For Al6Sb5As (Pm), we ask which strain along [100] under uniaxial stress gives a transverse strain of 0.783 %, with a tolerance of 0.080 %, and answer it with PET-MAD-S 1.6 runs in UPET. Runs can be performed at -3, -1.5, +1.5 and +3 %, but not at any intermediate setting.

The first calculation, at -1.5 %, yields 0.385 %. So far the value is too low. We know that a crystal that is stretched in one direction usually shrinks across it, so the search continues with -3 % and obtains 0.790 %. The result falls within the tolerance, and no further runs are needed. Interpolated between the runs, 0.783 % is reached at roughly -2.97 %.